A crystal of specified elastic constant C44 from crystals that contain sodium

MACE-MPA-0+D3(BJ) calculations in MACE 0.3.16, one candidate at a time, seek an elastic constant C44 of 79.59 GPa (within 3.00 GPa) among 11 crystals that contain sodium. Earlier calculations provide the formation energy of every candidate, listed below.

```
candidate,formation energy (eV/atom)
Na2TaNbO6 (P4/mmm),-2.7128
NaBiO3 (R3c),-1.3485
Ba6Na2TaBiO12 (R-3),-2.6237
Na2TaNbO6 (Fm-3m),-2.7139
NaAlSe2 (I-42d),-1.0459
NaLiTa2O6 (R3),-2.8721
Na2ScH4ClO4 (P4/nmm),-1.8919
Na2InAgO2 (I4mm),-0.9413
NaTaO3 (P4/mbm),-2.8570
NaNbO3 (P4/mbm),-2.6066
NaLiTaNbSe6 (R3),-0.7314
```

Earlier results for crystals that contain sodium show that a higher formation energy mostly goes with a lower elastic constant C44. This guides the choice among the candidates. First candidate: Na2TaNbO6 (Fm-3m), giving 70.81 GPa. The result is too low, so NaLiTa2O6 follows, with a lower formation energy of -2.8721 eV/atom. It yields 78.30 GPa. This crystal meets the target 79.59 GPa within the tolerance and ends the search after two runs.